The aim is to find the strain along [1-100] under uniaxial stress at which the volume per atom of SnSeS (R3m) reaches 26.51 Å³, to within 0.02 Å³. Calculations with SevenNet-0 in SevenNet are used for this. No settings other than -1.6, -0.8, 0, +0.8 and +1.6 % are available for calculation.

A first run at 0 % yields 26.31 Å³. +1.6 % is chosen next because the value is too low and stretching a crystal usually gives it more volume. It gives 26.50 Å³. That meets the target of 26.51 Å³ within the tolerance, and the search stops after two runs.